**Finding the biaxial strain in the (0001) plane at which WSiC2 (P3m1) reaches a target density**

The aim is the biaxial strain in the (0001) plane that brings the density of WSiC2 (P3m1) to 8.660 g/cm³, within 0.020 g/cm³. Calculations with PBE in VASP answer this. Runs exist for -3, -2, -1 and 0 % and for no other setting.

A first run at 0 % gives 8.408 g/cm³. −1 % is chosen next because the value is too low and stretching a crystal usually lowers its density. It gives 8.533 g/cm³. A straight line through the last two runs reaches the target at about −2.0 %. The nearest available setting, −2 %, gives 8.665 g/cm³. The target of 8.660 g/cm³ is thus met within tolerance, after three runs.